Adjusting pressure to reach a target mean nearest-neighbour distance in AlInP2 (R3m)

This search looks for the pressure that brings the mean nearest-neighbour distance of AlInP2 (R3m) to 2.4193 Å within 0.0009 Å. All runs use MACE-MPA-0 in MACE. The available settings are 0, 0.5, 1 and 2 GPa, and runs at settings in between are not possible.

At 0 GPa, the first result is 2.4281 Å. Our value at this stage is too high, and pressure usually brings the atoms closer together. The next setting is therefore 1 GPa, with a result of 2.4190 Å. Here the result falls within the tolerance around the target 2.4193 Å, and the search ends.